**Finding the strain along [0001] under uniaxial stress that gives Sc5Al2N7 (R-3m) a target mean nearest-neighbour distance**

I searched for the strain along [0001] under uniaxial stress that gives Sc5Al2N7 (R-3m) a mean nearest-neighbour distance of 2.167 Å, accepting a deviation of 0.001 Å. All runs used PET-MAD-S 1.6 with UPET. Please keep in mind that only -2, -1, 0, +1 and +2 % can be computed. Intermediate settings are not accessible.

At +2 %, the calculation gives 2.176 Å.

Because stretching a crystal usually moves its atoms apart, and the current value is too high, the appropriate next step is +1 %. The run there gives 2.171 Å.

Linearly, the target would be reached at about +0.2 %. The nearest setting available is 0 %, and it yields 2.167 Å.

The result is within the tolerance, which ends the search after three runs.